Among 12 crystals with the cubic perovskite structure, we look for one with a lattice parameter a of 4.61 Å, within 0.04 Å. The lattice parameter a is calculated with PBE in VASP for one candidate after another. For every candidate the mean atomic mass is known beforehand, and we list it below.

<table>
<tr><th>candidate</th><th>mean atomic mass (u)</th></tr>
<tr><td>HfCuSi3</td><td>65.26</td></tr>
<tr><td>MgWSe3</td><td>89.01</td></tr>
<tr><td>CrInF3</td><td>44.76</td></tr>
<tr><td>BaCaSe3</td><td>82.86</td></tr>
<tr><td>KTaSe3</td><td>91.39</td></tr>
<tr><td>TlRuS3</td><td>80.33</td></tr>
<tr><td>ZrTiS3</td><td>47.05</td></tr>
<tr><td>TaPtS3</td><td>94.44</td></tr>
<tr><td>NaTiBr3</td><td>62.11</td></tr>
<tr><td>YWF3</td><td>65.95</td></tr>
<tr><td>CrCdB3</td><td>39.37</td></tr>
<tr><td>CrBiF3</td><td>63.59</td></tr>
</table>

To choose the next candidate, we use a trend seen in earlier results for crystals with the cubic perovskite structure: where the mean atomic mass is higher, the lattice parameter a is mostly larger as well.

1. The first candidate is CrBiF3, and its lattice parameter a comes out as 4.67 Å.
2. The result is above the target. We therefore try NaTiBr3, with a lower mean atomic mass of 62.11 u, and obtain 5.30 Å.
3. Here the rule of thumb fails: the result for NaTiBr3 moved away from the target. The mean atomic mass alone does not fix the outcome, and we keep searching. Since we are above the target, we choose a crystal with a lower mean atomic mass. CrCdB3, at 39.37 u, gives 4.33 Å.
4. The last two results, joined by a straight line, reach the target at a mean atomic mass of roughly 45.93 u. ZrTiS3, with 47.05 u, is the nearest candidate left, and its result is 4.61 Å.

ZrTiS3 meets the target with 4.61 Å, close enough to 4.61 Å, after four runs.